The workflow varies the pressure for In5SbP2N2 (R3m). It stops when the calculated change in volume per atom is within 0.20 % of -5.48 %. All runs use SevenNet-l3i5+D3(BJ) in SevenNet 0.13.0. Calculations are restricted to the settings 1, 2, 3 and 4 GPa.

The search starts at 1 GPa. The result is -1.50 %.

An extreme setting was used first. Its result is too high. This leaves the settings on one side only. The workflow selects 3 GPa from them and obtains -4.17 %.

The linear estimate through the two latest points is 4.0 GPa. Rounded to an available setting, this is 4 GPa. The calculation there gives -5.38 %.

This value lies within the tolerance. The search is complete after three runs.